We looked for the strain along [100] under uniaxial stress at which ZrTiSi2 (Pmc2_1) has a uniaxial stress of 2.4 GPa, to within 0.4 GPa, using LDA in VASP 6.6.1. Runs were only possible at -2, -1, +1 and +2 %.

Starting at -1 %, we obtained -2.1 GPa.

Because more stretching needs more tensile stress and the last result was too low, the next setting followed directly: +1 %. Its run gave 2.1 GPa.

This was close enough to 2.4 GPa, which ended the search after two runs.